This section determines, by calculation with r2SCAN in GPAW 26.7.0, the biaxial strain in the (001) plane that gives LaP (rock salt) an in-plane stress of -4.9 GPa to within 0.5 GPa. At settings other than -2.4, -1.2, +1.2 and +2.4 %, no runs could be done.

At -1.2 %, the first calculation yields -2.4 GPa. The current result is too high, and more stretching needs more tensile stress. This fixes the side on which the next setting is chosen. At -2.4 % the calculation gives -5.2 GPa. The result therefore agrees with the target of -4.9 GPa within the tolerance, and no further run is needed.